The biaxial strain in the (0001) plane at which the minimum direct gap of WMoO4 (P-6m2) reaches 1.34 eV, within 0.01 eV, was determined by calculations with PBE+D3(BJ) in GPAW 26.7.0. The settings at which runs are possible are limited to -3, -2, -1 and 0 %.

The search was started at 0 %, where 1.27 eV was obtained.

Since the first run already used an extreme setting and its value came out too low, the search could only continue in one direction. The next run was made at -1 %, which gave 1.34 eV. The target of 1.34 eV is met within the tolerance, so no further runs were needed.